For AlN (zinc blende), we vary the thickness of a film with (110) faces until the mean nearest-neighbour distance matches 1.8812 Å within 0.0006 Å. All runs use MEAM in LAMMPS 22 Jul 2025. The available settings are limited to 6.2, 9.3, 12.4 and 15.6 Å.

At 12.4 Å, the first calculation yields 1.8791 Å. Since one run alone does not reveal the direction and the value is too low, we try 6.2 Å next and obtain 1.8693 Å.

Reversing direction, we calculate at 15.6 Å and find 1.8812 Å. This value is within the tolerance, which ends the search.